At what biaxial strain in the (100) plane would the strain normal to the plane of Si2GeC (I-42d) reach −0.5 %, within 0.1 %? Calculations with PBEsol in GPAW were used to find out. Only a fixed set of settings was available for the simulations: -1.5, -0.75, +0.75 and +1.5 %.

At −0.75 %, the starting point, the result was 0.6 %. The value so far was too high. Since a crystal that is stretched in a plane usually gets thinner across it, the next run used +1.5 %, which gave −1.1 %. Fitting a straight line to the last two runs gave an estimate of about +0.71 %. The closest available setting was +0.75 %, and it yielded −0.6 %. This result fell within the tolerance, so no further runs were needed. In all, the search took three runs.

The following table gathers the runs described so far, from first to last.

```
strain (%)  normal strain (%)
−0.75                     0.6
1.5                      −1.1
0.75                     −0.6
```